# The density of TiAl (P4/mmm) as a function of pressure: locating the target

The question for TiAl (P4/mmm) is at which pressure its density reaches 4.224 g/cm³, within 0.020 g/cm³. We are answering it with MACE-MPA-0 calculations in MACE 0.3.16. Only 0, 5, 10, 15 and 20 GPa are open to us as settings for the runs.

We started at 5 GPa and got 3.992 g/cm³.

Our current value is too low, and pressure raises the density. That tells us which side to search, so the next setting was 10 GPa, giving 4.119 g/cm³.

From the last two points, a straight line hits the target at roughly 14.1 GPa. The closest setting on offer is 15 GPa, with a result of 4.234 g/cm³.

This meets the target: 15 GPa gives 4.234 g/cm³, after three runs.